Target mean nearest-neighbour distance of Zr3Ti5N4 (Amm2): scan in share of Zr replaced by Hf

At which share of Zr replaced by Hf does Zr3Ti5N4 (Amm2) reach a mean nearest-neighbour distance of 2.121 Å, within 0.001 Å? This is determined by calculations with PET-OMat-S in UPET 0.3.1. The data set contains runs at 0, 33.3, 66.7 and 100 % and at no other settings.

A first calculation at 33.3 % gives 2.129 Å. Too high. To find the direction, the next run is made at 0 %, giving 2.131 Å. The value moved away from the target, so the search turns to 66.7 %. It gives 2.123 Å. The previous step was too small. Going further, to 100 %, gives 2.121 Å. This value meets the target within the tolerance, and the search is finished after four runs.